For Si3Ge2SnN8 (Pm), the biaxial strain in the (010) plane is sought that gives a volume per atom of 12.12 Å³, with a tolerance of 0.05 Å³. All runs use r2SCAN in the unnamed plane-wave code. No setting other than -2.4, -1.2, 0, +1.2 and +2.4 % can be used in the runs.

An initial run at +2.4 % returns 12.35 Å³. At this stage the result is too high, and stretching a crystal usually gives it more volume. Setting 0 % is therefore run next. It gives 11.88 Å³. A straight line through the last two runs reaches the target at about +1.2 %. The nearest available setting is +1.2 %, which gives 12.11 Å³. The result agrees with the target of 12.12 Å³ to within the tolerance, so the search is complete after three runs.